# A search of crystals of space group P4/mmm that contain ruthenium for a chosen bulk modulus

This entry searches 10 crystals of space group P4/mmm that contain ruthenium for one whose bulk modulus is 204 GPa to within 4 GPa. Candidates are calculated one after another with MACE-MPA-0, using MACE. Earlier calculations give the formation energy of each candidate, as listed in the table below.

```
candidate	formation energy (eV/atom)
TiRu2W	-0.29
AgRu3	0.36
CuRu	0.38
CoRuMo2	0.07
KLaRu2O6	-1.84
NaLaRu2O6	-1.80
TaCoRu2	-0.19
BaSr2Ru3O9	-1.88
Co2PtRuSi8	-0.42
RbLaRu2O6	-1.81
```

Within crystals of space group P4/mmm that contain ruthenium, previous results suggest that a higher formation energy usually comes with a higher bulk modulus, so the formation energy serves as a guide.

The first candidate is AgRu3, with a calculated bulk modulus of 178 GPa.

Since the result lies below the target, the next candidate should have a higher formation energy. The crystal CuRu, with 0.38 eV/atom, gives 204 GPa.

The value is close enough to the target of 204 GPa, so the search ends with this crystal.